## Al2CO (P-6m2): adjusting pressure to reach a wanted minimum direct gap

To see at which pressure Al2CO (P-6m2) attains a minimum direct gap of 1.90 eV, within 0.01 eV, we run a sequence of calculations with LDA in FLEUR MaX-R8.1. Before these calculations, the structures had been relaxed with a different method, PBEsol. It is worth stating the constraint explicitly: the only settings available for runs are 0, 3, 6 and 9 GPa.

The first calculation is done at 0 GPa. It gives 1.74 eV. The first run used a setting at one end of the available range, and its value came out too low. Only settings on one side remain, so the next run uses 6 GPa. It gives 1.90 eV. That lies within the tolerance of the target, so the search ends here.